A screen of crystals of space group F-43m that contain tin for a chosen maximum zone-centre phonon frequency without LO shift

Goal: a maximum zone-centre phonon frequency without LO shift of 381.96 cm⁻¹, within 3.00 cm⁻¹. Candidates: 9 crystals of space group F-43m that contain tin. Method: r2SCAN in GPAW 26.7.0, one candidate per run.

Each candidate's volume per atom has been calculated before. The values are listed below.

```
candidate  volume per atom (Å³)
LiCdPtSn                  17.55
LiMgPdSn                  16.91
LiMgAgSn                  18.70
LiInPtSn                  18.13
Li2AuSn                   17.12
Li2CuSn                   15.44
LiMgAuSn                  18.27
Li2AgSn                   17.59
Sc2CuSn                   19.91
```

Earlier results for crystals of space group F-43m that contain tin give a useful rule. A larger volume per atom mostly comes with a lower maximum zone-centre phonon frequency without LO shift. So the volume per atom guides the choice.

The first candidate is Li2AgSn. Its maximum zone-centre phonon frequency without LO shift comes out at 333.75 cm⁻¹. The result is below the target. Next: a crystal with a smaller volume per atom, namely LiMgPdSn (16.91 Å³). Result: 347.52 cm⁻¹. Too low. We move to a smaller volume per atom and pick Li2CuSn, whose volume per atom is 15.44 Å³. This gives 381.68 cm⁻¹. This crystal meets the target of 381.96 cm⁻¹. The search ends after three runs.